Here we search for the pressure that brings the density of TiAl (P4/mmm) to 4.011 g/cm³ within 0.010 g/cm³, using PBE in CP2K 2026.2. Keep in mind that runs are possible only at 0, 2, 4, 6 and 8 GPa.

Our first calculation is at 0 GPa. It gives 3.827 g/cm³.

The value so far is too low. Since pressure raises the density, the next run uses 2 GPa, which gives 3.893 g/cm³.

The linear estimate from the two latest results is about 5.6 GPa. The closest setting to that is 6 GPa, which gives 4.017 g/cm³.

This is close enough to 4.011 g/cm³, so the search is complete after three runs.